**Search over biaxial strain in the (001) plane for a chosen volume per atom of Ba8Sb4H2O (I4/mmm)**

For Ba8Sb4H2O (I4/mmm), the biaxial strain in the (001) plane is sought at which the volume per atom comes to 34.5 Å³ (within 0.1 Å³). Calculations with PET-OMat-S in UPET were used for this. It should be kept in mind that calculations are possible at -2.4, -1.2, 0, +1.2 and +2.4 % and at no other settings.

The initial run was done at 0 % and yields 35.2 Å³. The value so far is too high. Since stretching a crystal usually gives it more volume, the next run uses -2.4 %, which gives 33.9 Å³. The linear estimate based on the last two points is about -1.3 %. Since -1.2 % is the nearest setting that can be used, it was run next and yields 34.5 Å³. The result is close enough to the target of 34.5 Å³, and three runs were needed in total.

The runs are summarized in the following table, in chronological order.

| strain (%) | volume per atom (Å³) |
|---|---|
| 0 | 35.2 |
| -2.4 | 33.9 |
| -1.2 | 34.5 |